### Which of the crystals that contain europium reaches a target formation energy

Among 10 crystals that contain europium, we look for a formation energy of −2.9932 eV/atom within 0.1000 eV/atom, computing each candidate with PBEsol in VASP.

Before the search starts, we list the mean nearest-neighbour distance of each candidate from earlier calculations.

```
candidate         structure  mean nearest-neighbour distance (Å)
EuH2               fluorite                               2.3696
EuZnGe                 Immm                               2.6984
LaEuVPO8              I-4m2                               1.7600
EuZnSi                 Immm                               2.6454
KEuCu5Pd5              Cmm2                               2.5927
EuPb3            Cu3Au type                               3.4292
SrEu2P2O8              R-3m                               1.7607
EuZrCl2O2              P4mm                               2.4255
EuGeP2                 P3m1                               2.4295
EuTiO3     cubic perovskite                               2.1001
```

Among crystals that contain europium, a larger mean nearest-neighbour distance mostly goes with a higher formation energy, according to earlier results. We use this to pick the next candidate. The search opens with KEuCu5Pd5. Its formation energy is −0.1650 eV/atom. To lower the result, we pick LaEuVPO8, whose mean nearest-neighbour distance is smaller at 1.7600 Å. The calculation gives −2.9620 eV/atom. This crystal is the one the search looks for, and the search ends after two runs.